## Setting the density of Si2GeO6 (C2) by strain along [100] under uniaxial stress

Which strain along [100] under uniaxial stress gives Si2GeO6 (C2) a density of 3.013 g/cm³? A deviation of up to 0.005 g/cm³ is accepted. The density is calculated with PBE in VASP. The available settings are -2.4, -1.2, 0, +1.2 and +2.4 %. No others can be computed.

The first run, at 0 %, gives 3.038 g/cm³.
The result is too high, and stretching a crystal usually lowers its density. So +1.2 % is the next setting. It yields 3.014 g/cm³.
This is within the tolerance. The search ends.